At what thickness of a film with (001) faces does the work function of TiSi2 (Fddd) come to 3.783 eV, within 0.007 eV? This is answered by calculations with r2SCAN, carried out in VASP 6.6.1. The calculations use structures that had first been relaxed with PBEsol. The data set contains runs for 6.4, 8.5, 10.6 and 12.8 Å, and for no other settings.

The search starts at 8.5 Å, where the result is 3.701 eV. This is too low. With one run it is not yet clear which way to go, so a second run is made at 6.4 Å. It gives 3.784 eV. This is within the tolerance, and the search ends after two runs.